The question is which of 12 indium-doped crystals has a change in volume per atom of 2.746 %, within 0.100 %. I calculate the change in volume per atom with PBE in Quantum ESPRESSO 7.5, one candidate at a time.

The distance to the site's neighbours of each candidate is known from earlier calculations and appears in the table below.

| candidate | crystal structure | defect | mean distance to neighbours (Å) |
|---|---|---|---|
| HfNbSi2O8 | I-4m2 | In-doped, cell of 36 atoms | 1.9582 |
| Si2GeN4 | P1 | In-doped, cell of 28 atoms | 2.0521 |
| MnCd3S4 | I-42m | In-doped, cell of 32 atoms | 2.6167 |
| ZnHg2Te3 | C2 | In-doped, cell of 24 atoms | 2.9011 |
| MgZnO2 | P-4m2 | In-doped, cell of 32 atoms | 2.1157 |
| HgCdTe2 | R3m | In-doped, cell of 28 atoms | 2.8856 |
| Hf2SiGeO8 | I-4 | In-doped, cell of 24 atoms | 2.2964 |
| AlPt3 | Cu3Au type | In-doped, cell of 32 atoms | 2.8359 |
| LuNbSi2O8 | I-4m2 | In-doped, cell of 48 atoms | 1.9980 |
| MgAl | R-3m | In-doped, cell of 32 atoms | 3.1119 |
| LiHgP | R3m | In-doped, +3% biaxial strain in the (111) plane, cell of 24 atoms | 2.6666 |
| RhO2 | P4_2/mnm | In-doped, cell of 24 atoms | 2.1027 |

Earlier results for indium-doped crystals show that those with a larger distance to the site's neighbours mostly have a smaller change in volume per atom, and I use that to guide the choice. My first calculation is for In-doped LiHgP and gives 0.511 %. Too low, so I move to a smaller distance to the site's neighbours. In-doped Si2GeN4 has 2.0521 Å and comes out at 3.109 %. Going by a straight line through the last two results, the target lies near a distance to the site's neighbours of 2.1380 Å. The closest remaining candidate is In-doped MgZnO2, at 2.1157 Å, which gives 2.699 %. That is within the tolerance, so this is the crystal the search was for.